## Searching over the strain along [001] under uniaxial stress for a target maximum zone-centre phonon frequency without LO shift in SiO2 (Pna2_1)

This section shows how the strain along [001] under uniaxial stress needed for a maximum zone-centre phonon frequency without LO shift of 1172.77 cm⁻¹ in SiO2 (Pna2_1) can be found by calculation. We accept a deviation of 0.40 cm⁻¹ and use PBEsol in the unnamed code. Only the settings -0.8, 0, +0.8 and +1.6 % are available for the calculations.

A first calculation is made at 0 %. The result is 1174.95 cm⁻¹. Because the value is too high and one run gives no sense of direction, we make a second run, at +1.6 %. This gives 1181.31 cm⁻¹. Assuming a straight line through the two most recent points, we expect the target at about -0.55 %. The run at -0.8 %, the nearest available setting, gives 1172.78 cm⁻¹. Since this value is close enough to the target of 1172.77 cm⁻¹, the search is complete. It took three runs.